For MnFe2Co (P2/m), the task is to find the biaxial strain in the (001) plane at which the maximum atomic spin moment comes to 2.28 μB, give or take 0.01 μB. The runs were done with PBE in the unnamed plane-wave code. One thing to be aware of is that the setting cannot be varied freely. Runs are possible at -2, -1, 0, +1 and +2 % and at no other values.

I started at 0 %, which gives 2.30 μB. Too high so far. To see which way the value moves, a second run was made at +2 %, with the result 2.34 μB. A straight line through the last two runs reaches the target at about −1.0 %. The nearest setting available is −1 %, which gives 2.28 μB. This is close enough to the target of 2.28 μB, and the search ends after three runs.